**Searching crystals of the Cu3Au type for a target density**

The task is to find, among 8 crystals of the Cu3Au type, a crystal with a density of 7.5 g/cm³, to within 0.2 g/cm³. Each candidate is calculated separately with PBEsol in VASP. The mean atomic mass of every candidate is already known and is listed below.

| candidate | mean atomic mass (u) |
|---|---|
| Ru3Ge | 94.0 |
| V3Ag | 65.2 |
| YAu3 | 170.0 |
| Li3Si | 12.2 |
| Fe3Si | 48.9 |
| Cu3Pt | 96.4 |
| CrRh3 | 90.2 |
| BaBi3 | 191.1 |

For crystals of the Cu3Au type, earlier results link a higher mean atomic mass to a higher density in most cases. The choice of candidates follows this rule.

For YAu3, the first candidate, the calculation gives 14.4 g/cm³.

We need a lower value and therefore a lower mean atomic mass. The next candidate, V3Ag (65.2 u), yields 7.8 g/cm³.

The last two results, joined by a straight line, point to a mean atomic mass near 60.4 u. Running Fe3Si, whose mean atomic mass of 48.9 u is the nearest among those left, gives 7.4 g/cm³.

This is the crystal the search was looking for.